Screening crystals of space group C2/m by mean nearest-neighbour distance

Among 11 crystals of space group C2/m, the search looks for a mean nearest-neighbour distance of 2.600 Å, within 0.040 Å. Each candidate receives its own calculation with LDA in SIESTA 5.4.2. The table below gives the known mean atomic mass for all candidates.

```
candidate,mean atomic mass (u)
Sn2Pb3S5,102
BiSbTe3,143
Zr5HfN6,60
Pb4Te3Se,161
Sc2AlN3,26
ZnSiO3,28
AlNi,43
HfPtTe4,147
Li3Os4Si3,87
Ge4Te3Se,94
HfCdO3,68
```

Earlier results for crystals of space group C2/m show that those with a higher mean atomic mass mostly have a larger mean nearest-neighbour distance. This guides the choice of candidates. Starting with Ge4Te3Se, the search obtains 2.870 Å. The result exceeds the target. The search moves to a lower mean atomic mass and takes HfCdO3 (68 u), which gives 2.037 Å. The last two results, joined by a straight line, point to a mean atomic mass of about 86 u. Li3Os4Si3 (87 u) lies nearest and gives 2.392 Å. After three runs, the search stops with no crystal found. The results and the guiding rule give the wanted crystal a mean atomic mass between 87 u and 94 u, yet none of the untried candidates lies there. Li3Os4Si3 comes closest, with 2.392 Å.